**Finding the pressure at which HfTiO4 (P-4m2) reaches the wanted lattice parameter c**

The question was what pressure brings the lattice parameter c of HfTiO4 (P-4m2) to 5.115 Å, give or take 0.007 Å. I searched for the answer with r2SCAN in VASP. I can't choose the setting freely. The runs can be done at 0, 3, 6 and 12 GPa and at no other values.

Starting at 0 GPa, I got a value of 5.160 Å. The last result was too high, and since pressure usually shortens the lattice parameters, 3 GPa was the sensible next setting. That run gave 5.116 Å. That falls within the tolerance, so I did not need further runs. It took two runs in all.